The aim here is to find, among 10 crystals that contain tantalum, one with a bulk modulus of 100.0 GPa to within 10.0 GPa. Each candidate gets its own PBEsol calculation in VASP 6.6.1, one after the other.

For each candidate, the volume per atom is known from calculations done before. The values are:

| candidate | volume per atom (Å³) |
|---|---|
| KNaTaNbO6 (Pmmm) | 12.49 |
| Ta2MoN3 (P-6m2) | 10.43 |
| TaNbN2 (P-3m1) | 10.59 |
| Na3TaS4 (P-43m) | 40.65 |
| Cs3TaO8 (I-42m) | 18.60 |
| TiTaAl2 (P4/mmm) | 15.97 |
| TaNb2CN2 (P-6m2) | 10.84 |
| Ba2YTaO6 (Fm-3m) | 14.98 |
| TaAl2Rh (P4/mmm) | 14.98 |
| TaBeSi (P6_3/mmc) | 12.60 |

For crystals that contain tantalum, past results suggest that a lower bulk modulus usually comes with a larger volume per atom. We pick candidates with that in mind. First up is Ba2YTaO6, with a bulk modulus of 150.4 GPa. The value is too high, so we went for Cs3TaO8, which has a larger volume per atom of 18.60 Å³. It gives 30.2 GPa. The straight line through the last two results reaches the target at a volume per atom of about 16.50 Å³, so TiTaAl2, with 15.97 Å³, is next. It comes out at 142.6 GPa. The search ends here without a match. Going by the results so far and the rule that guided the search, the crystal we want should have a volume per atom between 15.97 Å³ and 18.60 Å³, but none of the untried candidates falls in that range. The closest result came from TiTaAl2, at 142.6 GPa.